Which of the crystals that contain indium has the wanted density?

Question: which of these 11 crystals that contain indium reaches a density of 5.03 g/cm³, within 0.10 g/cm³? We answer it with r2SCAN in VASP 6.6.1, one candidate per run. The table below lists the known mean atomic mass of each candidate.

```
candidate,structure,mean atomic mass (u)
InCl,Cmcm,75.13
Al3InP4,I-42m,39.96
In4Cu2AsPSe4,C222,84.01
GaIn5Sb6,C2/m,114.53
Mg2In2O5,P6_3/mmc,39.80
InCd2AgSe4,I-42m,95.42
InAu2BiO4,P-3m1,97.72
InBBiAs,R3m,102.38
InSb,zinc blende,118.29
In5SbP4,I-4m2,81.98
Li2InCd,Heusler,60.28
```

This rule holds for crystals that contain indium in earlier results: if the mean atomic mass is higher, the density is mostly higher too. It guides the search. We start with InCl. Its density comes out as 4.24 g/cm³. The result is too low, so we go to a higher mean atomic mass. The next candidate is In4Cu2AsPSe4 (mean atomic mass 84.01 u). We get 5.48 g/cm³. The linear estimate for the mean atomic mass is about 80.79 u. No crystal left matches it exactly. In5SbP4 comes closest with 81.98 u and gives 4.96 g/cm³. The search ends here, after three runs. This is the crystal we looked for.